Which of 12 crystals that contain zinc has a band gap of 1.704 eV, within 0.080 eV? The band gap is calculated for one candidate at a time with HSE06@PBE in GPAW. The crystal structures had been relaxed with PBE before these calculations. The mean atomic mass of each candidate is already known and is listed below.

```
candidate,mean atomic mass (u)
ZnCdTe2 (Pmn2_1),108.2
MgZn5Cd2Te8 (P3m1),99.8
Zn2CdSe3 (Cm),80.0
Zn4SiGeSn2O12 (R3),39.6
MgZn2O3 (Imm2),33.8
Zn2CdHgSe4 (P-42m),95.0
ZnPb2Cl6 (I4/mmm),76.9
Ca2ZnO3 (Immm),32.3
Mg6ZnCdO8 (P4/mmm),28.2
K6ZnTe4 (P6_3mc),73.7
MgZn3S4 (P3m1),43.6
Zn2GeP2Br2 (C2),60.7
```

Among crystals that contain zinc, a higher mean atomic mass has mostly gone together with a smaller band gap in earlier results, and the choice of candidates is guided by this.

The search begins with Zn4SiGeSn2O12. Its band gap is 3.262 eV.

Because this is too high, the search moves to ZnPb2Cl6, a crystal with a higher mean atomic mass of 76.9 u. Its result is 3.290 eV.

The result for ZnPb2Cl6 moved away from the target, against the rule of thumb, so the mean atomic mass is not all that counts. The search continues. Since the result is too high, the next candidate should have a higher mean atomic mass. We choose ZnCdTe2, with 108.2 u, and obtain 1.458 eV.

A straight line through the last two results puts the target at a mean atomic mass of about 104.0 u. Of the crystals left, MgZn5Cd2Te8 comes nearest, with 99.8 u, and gives 1.626 eV.

This value agrees with the target of 1.704 eV within the tolerance, so this crystal is the one looked for.